## Searching crystals of four elements for a given formation energy

Among 10 crystals of four elements I want to find one with a formation energy of −0.651 eV/atom, within 0.080 eV/atom. The formation energy is computed with PBEsol in Quantum ESPRESSO 7.5 for one candidate after another.

From earlier calculations I already know the mean nearest-neighbour distance of each candidate:

\begin{tabular}{lrr}
\hline
candidate & structure & mean nearest-neighbour distance (Å) \\
\hline
Na2LiN3O6 & Imm2 & 1.54 \\
Ba2In2HgO6 & R-3m & 2.12 \\
ZnAlGaO4 & Imma & 1.94 \\
HfCoPt2Si4 & Pm & 2.37 \\
AlSbP2Br2 & P2/m & 2.46 \\
Ta4NbVN6 & P-6 & 2.06 \\
NbW2Si5Ge & I4mm & 2.62 \\
Zn2HgTe2Se & I-4m2 & 2.59 \\
RbYTiO4 & I4mm & 2.14 \\
TiCo6Si5Ge & P-6m2 & 2.34 \\
\hline
\end{tabular}

I rely on a pattern seen earlier for crystals of four elements: those with a larger mean nearest-neighbour distance mostly show a higher formation energy.

For Zn2HgTe2Se, the first candidate, I find −0.347 eV/atom. The result is too high. The next candidate should have a smaller mean nearest-neighbour distance, so I take AlSbP2Br2, with 2.46 Å, and obtain −0.227 eV/atom. The rule of thumb does not hold for AlSbP2Br2, whose result moved away from the target. Evidently the mean nearest-neighbour distance is not everything. The search goes on. Since the value lies above the target, I choose a crystal with a smaller mean nearest-neighbour distance. This is TiCo6Si5Ge (2.34 Å), which gives −0.582 eV/atom. That is within the tolerance, so this is the crystal I was looking for.